The problem is to find which of 12 films with (10-11) faces has a surface energy of 2.0 J/m², within 0.1 J/m². The surface energy is calculated with EAM in LAMMPS, for one candidate at a time.

Earlier work has established the mean nearest-neighbour distance of all candidates. The values are as follows.

```
candidate      crystal structure    film  mean nearest-neighbour distance (Å)
AlNi(10-11)               P6/mmm   7.6 Å                               2.4450
Al(10-11)               P6_3/mmc   7.8 Å                               2.7943
Ag3Au2(10-11)               R-3m   9.9 Å                               2.7750
AgAu(10-11)                 R-3m   5.0 Å                               2.7309
Re(10-11)               P6_3/mmc   8.7 Å                               2.7061
Fe3Ni2(10-11)               R-3m   9.9 Å                               2.4120
AlAg4(10-11)                R-3m  10.0 Å                               2.8025
Ag(10-11)               P6_3/mmc  11.4 Å                               2.8625
Mg(10-11)                   R-3m  11.0 Å                               3.1382
AlCu(10-11)                 R-3m   7.2 Å                               2.4478
FeCu4(10-11)                R-3m   8.8 Å                               2.4976
Ni(10-11)                    hcp   9.4 Å                               2.4548
```

Among films with (10-11) faces, a larger mean nearest-neighbour distance has mostly gone together with a lower surface energy in earlier results. We use this tendency to choose among the candidates.

Starting with Ag(10-11), we obtain 0.7 J/m². Since the value is too low, the next candidate should have a smaller mean nearest-neighbour distance. We choose AlNi(10-11) (2.4450 Å), which gives 1.6 J/m². This is too low, so a crystal with a smaller mean nearest-neighbour distance is taken next: Fe3Ni2(10-11), with a mean nearest-neighbour distance of 2.4120 Å. It gives 1.9 J/m². The result matches the target of 2.0 J/m² within the tolerance, so this is the crystal we were looking for.